One of 11 crystals of space group Fm-3m is wanted with a formation energy of -0.926 eV/atom, within 0.100 eV/atom. Candidates are calculated one at a time with LDA, using VASP.

The mean atomic mass of all candidates is already available and is shown below.

```
candidate  mean atomic mass (u)
LiHf2BiO6                 66.89
TaW3                     183.12
KHf2BiO6                  70.11
La2AlFeO6                 45.66
Ca2ScTaO6                 40.21
Ba2ZrTiO6                 50.97
Mg2ScTaO6                 37.05
NaHf2BiO6                 68.49
Ba2ZrHfO6                 64.04
TaSn2BiO6                 72.33
Tl2TeCl6                  83.23
```

Earlier results for crystals of space group Fm-3m offer a useful guide: among them, a higher mean atomic mass mostly goes with a higher formation energy. That pattern shapes the choice of which candidate to try.

First in line is Mg2ScTaO6, with a calculated formation energy of -2.817 eV/atom. The result falls short, which calls for a crystal with a higher mean atomic mass. The choice falls on Tl2TeCl6, at 83.23 u, and the calculation gives -0.945 eV/atom. With that, the target of -0.926 eV/atom is met within the tolerance, and the search has found its crystal after two runs.